Which of 13 crystals of four elements has an effective electron mass of 0.17 mₑ, within 0.02 mₑ? The effective electron mass is calculated with PBE in CP2K, one candidate at a time.

Known values of the band gap, from previous calculations, for all candidates:

```
candidate	structure	band gap (eV)
K2NaAlF6	Fm-3m	6.80
YSc2In2N5	R-3m	1.32
CsRbAu2Se2	Amm2	1.63
CsK3Pt2C4	P3m1	1.01
Y4ZrHfO10	Amm2	4.43
Sc2ZrGeO7	Cmc2_1	1.77
AlIn2AsP2	I-4m2	0.65
Y2ScAl2N5	R3m	2.15
MgCd2SnS4	Pmm2	1.22
Cs2HfWCl6	P-3m1	0.48
LiTl2Bi3Se6	C2/m	0.43
KLaSn2O6	Amm2	0.73
Lu4PClO4	C2/m	0.56
```

Earlier results for crystals of four elements show that those with a larger band gap mostly have a larger effective electron mass. This guides the choice of candidates.

For MgCd2SnS4, the first candidate, the effective electron mass is 0.38 mₑ. This is too high, so the next candidate has a smaller band gap: Lu4PClO4, with 0.56 eV. It gives 0.34 mₑ. The result exceeds the target. Next comes LiTl2Bi3Se6, whose band gap is smaller at 0.43 eV. Result: 0.17 mₑ. This matches 0.17 mₑ within the tolerance. The search ends here.